## Band gap of SnO (Pmn2_1) as a function of biaxial strain in the (100) plane

We want the biaxial strain in the (100) plane at which SnO (Pmn2_1) has a band gap of 1.26 eV, with a tolerance of 0.01 eV. Each run is an LDA calculation in ABINIT 10.8.3. The crystal structures were relaxed beforehand with a different method, r2SCAN+D3(BJ). The available settings are -1.5, -1, -0.5 and 0 %. Values between them cannot be run.

The first run, at 0 %, gives 1.33 eV.

The result of the first run, made at the edge of the range of settings, was above the target. This leaves settings on one side only. Of these, -1 % is run next, with the result 1.26 eV.

This is within the tolerance, so the search ends.